This part of the data set looks for a crystal among 11 crystals that contain germanium whose band gap is 3.20 eV, to within 0.20 eV. Candidates are calculated one after the other with PBE+D3(BJ) in Quantum ESPRESSO. Structural relaxation was done in a separate, earlier step with PBEsol, and the values here were computed on the resulting structures.

The table below gives the mean atomic mass of each candidate, which was already known before the search began.

```json
[
  {"candidate": "SiGeO4 (P2_1/c)", "mean atomic mass (u)": 27},
  {"candidate": "GePb4C3 (P-4m2)", "mean atomic mass (u)": 117},
  {"candidate": "SiGeS4 (I-4)", "mean atomic mass (u)": 38},
  {"candidate": "ZnGeAs2 (I-42d)", "mean atomic mass (u)": 72},
  {"candidate": "Ge3C5 (P-43m)", "mean atomic mass (u)": 35},
  {"candidate": "SiGeO4 (Cmmm)", "mean atomic mass (u)": 27},
  {"candidate": "Si3Ge3N8 (R3)", "mean atomic mass (u)": 30},
  {"candidate": "Si3GeO8 (Pmmm)", "mean atomic mass (u)": 24},
  {"candidate": "Si3GeO8 (C2/m)", "mean atomic mass (u)": 24},
  {"candidate": "GeSb2Te2Se2 (R-3m)", "mean atomic mass (u)": 104},
  {"candidate": "LaMg2Ge2 (P-3m1)", "mean atomic mass (u)": 67}
]
```

Among crystals that contain germanium, earlier results indicate that a higher mean atomic mass mostly goes with a smaller band gap, so the search was steered by the mean atomic mass of each candidate. A first calculation, for GeSb2Te2Se2, returns 0.00 eV. That result is too low, so the next candidate is a crystal with a lower mean atomic mass: SiGeS4, whose mean atomic mass is 38 u. It gives 2.31 eV. The result is too low. A crystal with a lower mean atomic mass is chosen next, namely Si3GeO8 (Pmmm), with 24 u, and the calculation gives 3.96 eV. A straight line through the last two results puts the target at a mean atomic mass of about 30 u. Of the candidates left, Si3Ge3N8 comes closest, with 30 u, and gives 2.96 eV. Since the value lies below the target, the search moves to a lower mean atomic mass and takes SiGeO4 (P2_1/c) (27 u), which yields 3.06 eV. This crystal is the one that was looked for, and the search stopped here.